Locating the biaxial strain in the (0001) plane that yields a desired in-plane stress for GaPO4 (P3_121)

This section locates the biaxial strain in the (0001) plane at which the calculated in-plane stress of GaPO4 (P3_121) equals -0.52 GPa, within 0.10 GPa. All runs use PBE in VASP. Runs can be carried out only at -1.5, -0.75, +0.75 and +1.5 %, with no intermediate settings.

We start at +0.75 % and obtain 0.50 GPa. The value obtained so far is too high. It is known that more stretching needs more tensile stress, so the search moves to -1.5 % and obtains -1.10 GPa. A linear estimate from the last two points places the target near -0.68 %. We run the closest setting, -0.75 %, and obtain -0.54 GPa. No further adjustment is required, as this result meets the tolerance.